# Dependence of the volume per atom of Al2AsP (P-4m2) on biaxial strain in the (001) plane

For Al2AsP (P-4m2), the biaxial strain in the (001) plane is sought that gives a volume per atom of 21.49 Å³ to within 0.03 Å³. Each setting is evaluated with PBEsol in GPAW. Runs can be carried out at -1, 0, +1 and +2 %, and at no other settings.

Starting at 0 %, the calculation returns 21.70 Å³. It is known that stretching a crystal usually gives it more volume. With the current value too high, the search therefore continues at -1 %, where the result is 21.49 Å³. That value is acceptable, and the search is complete.